Finding the share of Sb replaced by Bi at which B4SbAsP2 (Pmm2) has the wanted volume per atom

The question for B4SbAsP2 (Pmm2) is at which share of Sb replaced by Bi its volume per atom reaches 13.491 Å³, within 0.020 Å³. We answer it with PBEsol calculations in VASP. The setup allows runs at 0, 33.3, 66.7 and 100 % only, and nothing in between.

At 33.3 %, the starting point, the result is 13.618 Å³.

Too high, and with one run we do not know in which direction to change the setting. The second run, at 100 %, gives 13.877 Å³.

The last two runs define a straight line that crosses the target at about 1 %. At 0 %, the closest setting we can use, the result is 13.490 Å³.

That result falls inside the tolerance, and the search ends after three runs.